### Finding the biaxial strain in the (001) plane that gives Hf2Ti3N5 (Immm) a chosen strain normal to the plane

I tried to determine the biaxial strain in the (001) plane at which Hf2Ti3N5 (Immm) reaches a strain normal to the plane of 2.1 %, allowing a deviation of 0.2 %. All runs were done with CHGNet 0.3.0 in the chgnet package. The settings available to me were -1.6, -0.8, +0.8 and +1.6 %, and no others.

At -0.8 %, where I began, the value came out as 1.0 %. The value so far was too low. Since a crystal that is stretched in a plane usually gets thinner across it, I moved to -1.6 %, which gave 2.1 %. Because this result is within the tolerance of the target, I did not need any further runs.